I want the strain along [0001] under uniaxial stress that brings the transverse strain of ScAlO3 (R32) to 0.63 %, within 0.07 %, and I find it through rigid-ion Morse calculations in LAMMPS. Calculations can be run at -2.4, -1.2, +1.2 and +2.4 %, but not at values in between or beyond these.

Starting at +1.2 %, I get -0.32 %. So far the result has been too low. A crystal that is stretched in one direction usually shrinks across it, which is why I chose -1.2 % for the next run. The result was 0.33 %. A straight line through the last two runs reaches the target at about -2.3 %. The nearest available setting is -2.4 %, which gives 0.67 %. That is within the tolerance, so the search stops here.